Among 9 crystals that contain molybdenum, one with a density of states near the Fermi level of 0.52 states/eV per atom within 0.02 states/eV per atom is sought. Candidates are calculated one after another using PBE in GPAW 26.7.0. All structures had been relaxed with r2SCAN prior to the calculations reported here.

The table below lists the candidates together with their known mean atomic mass.

| candidate | mean atomic mass (u) |
|---|---|
| TiMoN2 (P-6m2) | 43 |
| TiNbMo2 (Imm2) | 83 |
| TiMoSi2 (Pmm2) | 50 |
| Ti3MoSi2Ge2 (Pmm2) | 55 |
| TiTaNbMo3 (Cmm2) | 102 |
| AlRhRuMo (P4mm) | 82 |
| NbMoCN (P3m1) | 54 |
| NbMo3 (R-3m) | 95 |
| Mo2As2O (R-3m) | 72 |

The choice of candidates rests on a trend seen in earlier results for crystals that contain molybdenum, where a higher mean atomic mass mostly comes with a higher density of states near the Fermi level.

The initial calculation, for NbMoCN, yields 0.38 states/eV per atom. As the result falls short of the target, the next candidate has a higher mean atomic mass. This is Mo2As2O, at 72 u, which gives 0.73 states/eV per atom. By a linear estimate, the target corresponds to a mean atomic mass of about 61 u. Ti3MoSi2Ge2, whose mean atomic mass of 55 u is nearest among the remaining candidates, yields 0.53 states/eV per atom. This crystal thus meets the target of 0.52 states/eV per atom within the tolerance and ends the search after three runs.